Finding a set Young's modulus among crystals that contain zirconium

Search over 11 crystals that contain zirconium for a Young's modulus of 176 GPa, within 10 GPa. Method: PET-OMat-S. Program: UPET 0.3.1. One candidate per run. The formation energy of each candidate is known from earlier calculations. The table lists them.

```
candidate      structure  formation energy (eV/atom)
ZrNb4CrN6           P3m1                      -0.987
Zr4Co4Sb3As        P-43m                      -0.768
Zr2Ti5C3N4           R3m                      -1.371
ZrC          zinc blende                      -0.299
Cs2BaZrS4          P-3m1                      -1.315
MgZrTlAg           F-43m                      -0.042
ZrHf2WN4            P2/m                      -1.346
ZrTiVSi3            Amm2                      -0.536
ZrTiRe4           P6_3mc                      -0.299
Zr2HfMoN4           C2/m                      -1.448
ZrNbN2              C2/m                      -1.383
```

For crystals that contain zirconium, earlier results indicate that the Young's modulus is mostly lower where the formation energy is higher. The search uses this to decide which candidate to try.

The search starts with ZrNb4CrN6. The result is 254 GPa. This is too high. The next candidate is ZrTiVSi3, whose formation energy is higher, at -0.536 eV/atom. It gives 170 GPa. This is the one that was looked for, with the target of 176 GPa met.